Using PBE in CP2K 2026.2, we search for the pressure that brings the lattice parameter a of Li2TaNbO6 (P4/m) to 5.4083 Å, accepting any result within 0.0100 Å. We can run the calculation at 0, 5, 10 and 20 GPa, but not at settings between these values.

The search begins at 5 GPa, with a result of 5.3465 Å.

Our current value was too low. Physics helps here: pressure usually shortens the lattice parameters. That fixes the side of the next setting, 0 GPa, and the run there gave 5.4141 Å.

That meets the target of 5.4083 Å within the tolerance, which ends the search after two runs.

Interpolated between the calculated points, the value 5.4083 Å is reached at roughly 0.43 GPa.